Target: a transverse strain of 0.18 % for Zn4Te3Se (R3m), within 0.03 %. Setting: strain along [0001] under uniaxial stress. Method: PBE in VASP 6.6.1. Calculations are available only at -1.5, -0.75, +0.75 and +1.5 %.

We start at -1.5 %. This gives 0.35 %. So far the value is too high. The next setting is -0.75 %, chosen because a crystal that is stretched in one direction usually shrinks across it. It gives 0.17 %. The tolerance is met, and the search ends here.